**Locating a crystal with a given band gap among crystals of space group P3m1**

Among 10 crystals of space group P3m1, the one with a band gap of 1.10 eV, within 0.09 eV, is sought. The band gap is calculated for one candidate at a time, with r2SCANh in the unnamed plane-wave code. For the structures, an earlier relaxation with r2SCAN was used. The mean atomic mass is already known for each candidate. It is listed below.

| candidate | mean atomic mass (u) |
|---|---|
| Ga5InN6 | 46 |
| ScAl5N6 | 22 |
| Al5GaAs3P3 | 44 |
| Ga5InAs6 | 76 |
| ScIn5N6 | 59 |
| ScGa5N6 | 40 |
| Ga5InSb6 | 99 |
| Sc3Ga2InN6 | 39 |
| Ga5InP6 | 54 |
| Mg2Zn2SeS3 | 44 |

Earlier results for crystals of space group P3m1 show that those with a higher mean atomic mass mostly have a smaller band gap. This is used to guide the choice.

A first calculation is made for Ga5InP6. It gives 1.79 eV. The result is too high. A higher mean atomic mass is therefore sought. ScIn5N6 is chosen (59 u), and it gives 1.13 eV. This crystal meets the requirement. The search is finished after two runs.